### Setting the biaxial strain in the (0001) plane to reach a target mean nearest-neighbour distance in ZnO (wurtzite)

The aim was a mean nearest-neighbour distance of 1.959 Å for ZnO (wurtzite), within 0.001 Å, by varying the biaxial strain in the (0001) plane. Calculations used PET-MAD-S 1.6 in UPET 0.3.1. Only -2.4, -1.6, -0.8 and 0 % are available as settings for the runs.

The run at −0.8 % gives 1.964 Å. It is known that stretching a crystal usually moves its atoms apart. The result so far was too high, so the next setting was −1.6 %. This gave 1.959 Å. The target was 1.959 Å, and this result is within the tolerance. The search ended after two runs.